What strain along [010] under uniaxial stress gives Si3Ge2C (Imm2) the uniaxial stress we are after

To find the strain along [010] under uniaxial stress at which Si3Ge2C (Imm2) has a uniaxial stress of 3.887 GPa (within 0.400 GPa), I did a series of PBE runs with GPAW. The calculations can only be run at -2, -1, +1 and +2 %.

Starting at -2 %, I obtained -4.077 GPa.

Because more stretching needs more tensile stress, a value that is too low tells you which side of the range to search. I therefore went to +1 % and got 1.888 GPa.

Drawing a straight line through the last two results gives about +2.0 % for the target. The closest setting I could use was +2 %, and there the result was 3.668 GPa.

That falls within the tolerance, so no further runs were needed.